The target is a mean nearest-neighbour distance of 2.361 Å for Si (R-3), with a tolerance of 0.002 Å. The setting varied is biaxial strain in the (0001) plane, and each point is calculated with PBE in Quantum ESPRESSO 7.5. Calculations are available only at -2, -1, 0, +1 and +2 %.

Starting from 0 % gives 2.367 Å.

The value so far is too high. Since stretching a crystal usually moves its atoms apart, the next run uses -2 %, which gives 2.345 Å.

A linear estimate from the last two points gives about -0.5 %. The closest setting available, -1 %, gives 2.361 Å.

This meets the target within the tolerance, which ends the search.